### Searching crystals that contain aluminium for a target elastic constant C33

This entry looks for an elastic constant C33 of 87.75 GPa, to within 4.00 GPa, among 9 crystals that contain aluminium, calculating one candidate at a time with PET-MAD-S 1.6 in UPET. From earlier runs, the formation energy of each candidate is as follows.

```json
[
  {"candidate": "ScAl2GaN4", "structure": "P4mm", "formation energy (eV/atom)": -1.283},
  {"candidate": "AlIn2P3", "structure": "I-4m2", "formation energy (eV/atom)": -0.479},
  {"candidate": "AlIn2Sb2N", "structure": "I-4m2", "formation energy (eV/atom)": 0.040},
  {"candidate": "AlGaIn2Sb2As2", "structure": "P-4m2", "formation energy (eV/atom)": -0.313},
  {"candidate": "Al2GaF9", "structure": "P-3m1", "formation energy (eV/atom)": -3.536},
  {"candidate": "Al5GaSb6", "structure": "P31m", "formation energy (eV/atom)": -0.247},
  {"candidate": "AlInBiP", "structure": "R3m", "formation energy (eV/atom)": -0.127},
  {"candidate": "AlGa2In3As6", "structure": "P3m1", "formation energy (eV/atom)": -0.413},
  {"candidate": "BaSr4Al9", "structure": "R-3m", "formation energy (eV/atom)": -0.313}
]
```

For crystals that contain aluminium, past results show a higher formation energy usually together with a lower elastic constant C33. Candidates are picked accordingly.

Al5GaSb6 is calculated first and gives 106.82 GPa.

The result lies above the target, so the search moves to a higher formation energy. AlIn2Sb2N, at 0.040 eV/atom, gives 87.54 GPa.

That matches the target within tolerance, and the search ends with this crystal.